For CoRu3 (Imm2), we search for the strain along [010] under uniaxial stress that brings the net spin moment per atom to 0.148 μB, accepting any result within 0.003 μB. All runs use PBEsol in VASP 6.6.1. Runs are available at -3, -1.5, 0 and +3 % and at no other settings.

At 0 %, the starting point, the calculation yields 0.129 μB. This is too low. With a single run we cannot tell which direction to move, so a second run is made at −1.5 %. It gives 0.139 μB. The linear estimate from the last two runs is about −2.8 %. The nearest setting we can use is −3 %, and it gives 0.147 μB. That is within the tolerance, and the search stops here, after three runs in total.